# Among crystals that contain indium, one with the right effective electron mass

Among 12 crystals that contain indium, we look for one whose effective electron mass is 0.068 mₑ, give or take 0.010 mₑ, using GLLB-SC in GPAW 26.7.0 to calculate one candidate after another. Before these calculations, the crystal structures were relaxed with r2SCAN.

From earlier calculations, the minimum direct gap of each candidate is already known:

| candidate | minimum direct gap (eV) |
|---|---|
| In2Sn2O7 (Fd-3m) | 2.125 |
| AlIn3AsP3 (P3m1) | 1.344 |
| AlGaIn2P4 (P-4m2) | 2.318 |
| GaInSeS (Pmn2_1) | 2.628 |
| InBr (Cmcm) | 2.216 |
| YGaIn2N4 (Pm) | 1.669 |
| InAlSb2 (P3m1) | 0.903 |
| In2Se3 (Pnma) | 1.888 |
| In2Ge2O7 (Fd-3m) | 3.331 |
| Cs2KInI6 (Fm-3m) | 2.711 |
| Al2InAs2P (I-4m2) | 2.259 |
| Sc3InO6 (Pm) | 5.331 |

The search is guided by earlier results for crystals that contain indium, in which a larger minimum direct gap usually came with a larger effective electron mass.

Calculated first, In2Se3 yields an effective electron mass of 0.183 mₑ. The value is above the target, so the next choice is InAlSb2, with a smaller minimum direct gap of 0.903 eV, and it gives 0.064 mₑ. That is close enough to the target to end the search, after two runs, with this crystal.